**Which of the crystals that contain selenium has the wanted effective electron mass**

Which of 9 crystals that contain selenium has an effective electron mass of 0.13 mₑ, within 0.02 mₑ? Candidates are calculated one by one with r2SCAN+rVV10 in VASP. The crystal structures were relaxed beforehand with rev-vdW-DF2. For each candidate, earlier calculations have already given the minimum direct gap:

| candidate | minimum direct gap (eV) |
|---|---|
| Pb4TeSe2S (Pm) | 0.36 |
| WMoSe4 (Pmma) | 1.26 |
| Ge2Sb2Se2S3 (P3m1) | 0.34 |
| Pb3SeO6 (P2_1/m) | 2.61 |
| GeSb2Te3Se (R3m) | 0.38 |
| WMoTe3Se (Pm) | 0.96 |
| Pb2Bi2Se5 (P-3m1) | 0.63 |
| Pb4Se3S (Pmm2) | 1.14 |
| Ge2SeS (Amm2) | 0.96 |

The choice rests on earlier results for crystals that contain selenium. There, the effective electron mass is mostly larger where the minimum direct gap is larger.

1. Starting with Ge2SeS gives 0.28 mₑ.
2. To bring the value down, the next candidate has a smaller minimum direct gap: Pb2Bi2Se5 (0.63 eV). It returns 0.17 mₑ.
3. Linear estimate from the last two results: a minimum direct gap near 0.51 eV. Of the remaining candidates, GeSb2Te3Se, at 0.38 eV, comes nearest. Result: 0.13 mₑ.

The search ends here, after three runs. This crystal is the one sought.